To establish the strain along [001] under uniaxial stress that gives AlAs (zinc blende) a volume per atom of 22.92 Å³, within 0.01 Å³, a series of PBEsol calculations is run in VASP. Calculations are available only at -1.6, -0.8, 0, +0.8 and +1.6 %.

Initially, a run is made at +1.6 %. It returns 23.04 Å³. So far the result is too high. It is known that stretching a crystal usually gives it more volume. The search therefore moves to +0.8 %, and the result there is 22.98 Å³.

On a linear estimate from the last two points, the target would be met at about 0.00 %. A run at 0 %, the nearest setting available, gives 22.92 Å³. The result meets the target of 22.92 Å³ within the tolerance, so the search stops after three runs.

The runs described above are listed below in the order in which they were carried out.

| strain (%) | volume per atom (Å³) |
|---|---|
| 1.6 | 23.04 |
| 0.8 | 22.98 |
| 0 | 22.92 |